## Locating a desired formation energy among crystals that contain tin

Among 15 crystals that contain tin, we searched for one with a formation energy of -0.492 eV/atom, within 0.030 eV/atom, calculating the formation energy with PET-OMAD-S in UPET 0.3.1 for one candidate at a time. Prior calculations supplied the mean nearest-neighbour distance for the candidates, which is tabulated as follows.

| candidate | mean nearest-neighbour distance (Å) |
|---|---|
| Si2Sn (C2/m) | 2.4237 |
| Si3Sn3N8 (Pm) | 1.8190 |
| MgSnPb4Se4S2 (P2/m) | 2.8837 |
| Cd2SiSnAs4 (Ama2) | 2.4476 |
| CdSnSeS (R3m) | 2.7934 |
| KLaSn2Te6 (P4/mmm) | 3.1218 |
| La2Cu2SnPb (P-6m2) | 2.8815 |
| Ag2AuSn (Pmm2) | 2.8665 |
| Si3Ge2SnC2 (Cm) | 2.0714 |
| Si8Ge6SnC (Cm) | 2.2667 |
| Si4Ge5Sn (R3m) | 2.4150 |
| Cs4SnTe4 (P-43m) | 3.1879 |
| SnP (P-3m1) | 2.4127 |
| SiSn (Pmm2) | 2.5508 |
| Si3Ge9Sn4 (P3m1) | 2.4835 |

Among crystals that contain tin, a larger mean nearest-neighbour distance had mostly gone with a lower formation energy in earlier results, and this was used to select the next candidate. We began with Si3Sn3N8, which gave -0.414 eV/atom. This result was too high, so a crystal with a larger mean nearest-neighbour distance was taken next: Si8Ge6SnC, with 2.2667 Å, gave 0.160 eV/atom. The value for Si8Ge6SnC did not follow the rule of thumb and lay further from the target. The mean nearest-neighbour distance alone thus did not decide the outcome, and the search proceeded. Since the value exceeded the target, the next candidate was chosen with a larger mean nearest-neighbour distance. The calculation for MgSnPb4Se4S2 (2.8837 Å) yielded -0.627 eV/atom. A straight line through the last two results placed the target at a mean nearest-neighbour distance of about 2.7779 Å. Of the remaining candidates, CdSnSeS came closest, with 2.7934 Å, and gave -0.475 eV/atom. This crystal was therefore identified as the one sought, and the search ended after four runs.